Share of S replaced by Se as a control on the band gap of Na2S (antifluorite)

Goal: a band gap of 3.269 eV for Na2S (antifluorite), within 0.030 eV, by choice of share of S replaced by Se. The runs are done with HSE06@PBE in GPAW 26.7.0. Before the calculations, each structure was relaxed using PBEsol. Only the settings 0, 25, 50, 75 and 100 % are available for runs.

Starting at 25 % gives 3.332 eV. The result exceeds the target. A second run at 50 % is needed to see the trend, and it yields 3.164 eV. No available setting meets the target of 3.269 eV. It lies between the results for the neighbouring settings 25 % and 50 %, but both miss the tolerance. The best of the two is 25 %, which gives 3.332 eV. Linear interpolation places the target near 34 %.